## Selection of a crystal with a target elastic constant C11 from crystals of two elements

The target is an elastic constant C11 of 561.88 GPa, within 20.00 GPa, among 15 crystals of two elements. The elastic constant C11 is obtained for one candidate at a time from PET-MAD-S 1.6 calculations in UPET.

The mean nearest-neighbour distance of each candidate is known from earlier calculations and is listed below.

| candidate | structure | mean nearest-neighbour distance (Å) |
|---|---|---|
| Na2O | Pn-3m | 2.15 |
| Si9Ge5 | R3m | 2.38 |
| SiC | wurtzite | 1.89 |
| GePb3 | P-4m2 | 2.83 |
| OsO3 | ReO3 type | 1.87 |
| BaB6 | Pm-3m | 1.95 |
| SnSe | rock salt | 3.01 |
| AlAs | NiAs type | 2.63 |
| Nb3Mo | Fm-3m | 2.83 |
| Cu3Pd | Cu3Au type | 2.60 |
| SrBi3 | Cu3Au type | 3.57 |
| MoB2 | P6/mmm | 1.97 |
| TaIr2 | P6_422 | 2.69 |
| Zn2Ag3 | R-3m | 2.75 |
| MgIn | R-3m | 3.06 |

The choice is guided by earlier results for crystals of two elements, in which those with a larger mean nearest-neighbour distance mostly have a lower elastic constant C11.

For BaB6, the first candidate, the calculated elastic constant C11 is 324.79 GPa. Since the value is too low, a candidate with a smaller mean nearest-neighbour distance follows, namely OsO3 with 1.87 Å. The calculation gives 561.14 GPa. This crystal is therefore the one sought, and the search ends.